Using MACE-MPA-0 in MACE, we look for the share of Hg replaced by Zn that brings the volume per atom of Mg2Hg2Te3Se (Pmm2) to 34.1 Å³, within 0.2 Å³. We restrict the search to 0, 25, 50, 75 and 100 %, since these are the only settings at which a run is possible.

Our first setting is 25 %. It gives 33.2 Å³. The value lies below the target. A single run gives no direction, so we add a second run at 50 %, which gives 32.2 Å³. We fit a straight line to the last two runs and read off about 3 %. The run at 0 %, nearest to that, gives 34.1 Å³. We are now within the tolerance, so no further run is needed. The search takes three runs in total.

The table below lists every run described above, in the order in which we made them.

```
share replaced (%)  volume per atom (Å³)
25                                  33.2
50                                  32.2
0                                   34.1
```